## Which pressure gives NbN (rock salt) the wanted mean nearest-neighbour distance

For NbN (rock salt), we vary the pressure and calculate the mean nearest-neighbour distance with rVV10 in the unnamed plane-wave code until it meets 2.2025 Å, within 0.0010 Å. Our setup supports runs at 0, 4, 8 and 12 GPa only.

A first run at 0 GPa returns 2.2302 Å.

The value so far is too high. Since pressure usually brings the atoms closer together, the search moves to 8 GPa, which gives 2.2110 Å.

A straight line through the two latest results meets the target near 11.5 GPa, so the next run uses 12 GPa and returns 2.2021 Å.

That is within the tolerance, which ends the search after three runs.